# Finding the strain along [010] under uniaxial stress that sets the mean nearest-neighbour distance of HfTi2SiO8 (Pm)

Which strain along [010] under uniaxial stress brings the mean nearest-neighbour distance of HfTi2SiO8 (Pm) to 1.8847 Å? We accept results within 0.0006 Å. Each run is done with SIESTA at the LDA level. Runs can be done at -1.5, 0, +1.5 and +3 % and nowhere else. Any answer has to come from one of these settings.

At 0 %, the first calculation gives 1.8774 Å. So far the result is too low. From physics, stretching a crystal usually moves its atoms apart. The next setting is chosen on the side this points to. +3 % gives 1.8846 Å. That is within the tolerance of the target. The search ends here.